### Finding the share of Cd replaced by Zn that gives CdS (zinc blende) a wanted Poisson's ratio

We want the Poisson's ratio of CdS (zinc blende) to be 0.3472, within 0.0030, and vary the share of Cd replaced by Zn to get there. The calculations use PBEsol in Quantum ESPRESSO. The available settings are 0, 25, 50, 75 and 100 %. Runs at other values are not possible.

Run 1 is at 75 %. It gives 0.3313. This is too low, and one run does not show which way to go, so a second run is made at 100 %. It gives 0.3106.

Drawing a straight line through the last two points puts the target near 56 %. We run at 50 %, the closest setting, and get 0.3455. That is close enough to the target 0.3472, and the search ends after three runs.